This problem asks for the strain along [001] under uniaxial stress that brings the transverse strain of MgSiP2 (I-42d) to 0.61 %, within 0.06 %. Each run is a PBEsol calculation in VASP. Calculations can be carried out only at the following settings: -1.6, -0.8, +0.8 and +1.6 %.

At +1.6 %, the first calculation yields -0.58 %. With the value too low, the choice of the next setting follows from physics: a crystal that is stretched in one direction usually shrinks across it. The run at -0.8 % gives 0.29 %. A linear estimate from the last two results places the target at about -1.68 %. The closest setting available, -1.6 %, gives 0.59 %. The result agrees with the target of 0.61 % within the tolerance, so the search is complete after three runs.